The aim was to find the share of In replaced by Al at which the maximum zone-centre vibration frequency of InAs (zinc blende) came to 346 cm⁻¹, within 6 cm⁻¹. The runs used PBEsol in Quantum ESPRESSO 7.5. Only a fixed set of settings was available for the simulations: 0, 25, 50, 75 and 100 %.

At 100 %, the starting point, the result was 384 cm⁻¹. The first run had used the setting at one end of the range, and its value came out too high. That left only settings on one side, so the next run used 75 %, which gave 361 cm⁻¹.

According to a linear estimate from the last two points, the target lay at about 59 %. The run at 50 %, the nearest setting, gave 346 cm⁻¹. At 50 %, with 346 cm⁻¹, the target of 346 cm⁻¹ was met. The search took three runs.